Among 12 crystals that contain mercury, we seek one whose bulk modulus is 45.39 GPa within 0.90 GPa, calculating candidates one by one with MACE-MPA-0+D3(BJ) in MACE. The table below lists the mean nearest-neighbour distance of every candidate, taken from earlier calculations.

| candidate | structure | mean nearest-neighbour distance (Å) |
|---|---|---|
| Mg5ZnHg2Te4S4 | P1 | 2.5396 |
| CdHgSeS | P3m1 | 2.5921 |
| HgZnTe2 | R3m | 2.6993 |
| HgI2 | P4_2/nmc | 2.8469 |
| Zn2CdHgSe3S | Pm | 2.4710 |
| Zn3Hg3Te5S | P3m1 | 2.6540 |
| HgSe | wurtzite | 2.6813 |
| BeCd2HgSe4 | Pmm2 | 2.4355 |
| HgCdTe2 | Cm | 2.8334 |
| BeCd2HgS4 | Pmm2 | 2.3121 |
| Zn5HgS6 | P3m1 | 2.3460 |
| Zn2CdHgSeS3 | Pm | 2.4148 |

Among crystals that contain mercury, a larger mean nearest-neighbour distance mostly goes with a lower bulk modulus, according to earlier results. The search uses this trend to pick the next candidate.

The search opens with HgCdTe2, at 38.74 GPa.

The value is too low, which points to a smaller mean nearest-neighbour distance. The next candidate, HgZnTe2 at 2.6993 Å, gives 45.55 GPa.

The search therefore ends here, with this crystal as the one sought.